The thickness of a film with (100) faces is adjusted until the mean nearest-neighbour distance of GaAlP2 (P-4m2) lies within 0.001 Å of 2.363 Å. Each run uses PBE as implemented in VASP. The calculations are available only at the following settings: 5.8, 9.7, 13.6 and 17.5 Å.

The first run, at 5.8 Å, gives 2.357 Å.

The first run was made at an extreme setting. Its result was too low. This left only the settings on one side as candidates. The next choice was 13.6 Å, which gave 2.363 Å.

This result lies within the tolerance, so the search ends here.